Which of 8 crystals of three elements has a band gap of 3.335 eV, within 0.200 eV? The band gap is calculated with LDA in SIESTA, one candidate at a time. The table below lists the mean atomic mass of each candidate, which is already known.

```json
[
  {"candidate": "CoAu2Sn (P4mm)", "mean atomic mass (u)": 142.9},
  {"candidate": "Si3GeO8 (Pmmm)", "mean atomic mass (u)": 23.7},
  {"candidate": "AlB2N3 (Imm2)", "mean atomic mass (u)": 15.1},
  {"candidate": "MgZrO3 (R-3)", "mean atomic mass (u)": 32.7},
  {"candidate": "Cd3Pd3Sb2 (Pm)", "mean atomic mass (u)": 112.5},
  {"candidate": "Sn2SbCl (P-6m2)", "mean atomic mass (u)": 98.7},
  {"candidate": "Zr2HfO6 (Immm)", "mean atomic mass (u)": 50.8},
  {"candidate": "BaZr3O6 (R32)", "mean atomic mass (u)": 50.7}
]
```

For crystals of three elements, a higher mean atomic mass has mostly gone with a smaller band gap in earlier results. The choice is guided by that. The first candidate is Cd3Pd3Sb2, and its band gap comes out as 0.000 eV. With the value too low, MgZrO3 is tried next for its lower mean atomic mass of 32.7 u. Result: 4.516 eV. Linear estimate: a mean atomic mass near 53.6 u. The closest remaining candidate is Zr2HfO6 at 50.8 u, which yields 3.348 eV. That matches the target of 3.335 eV, so this is the crystal the search was looking for. Total: three runs.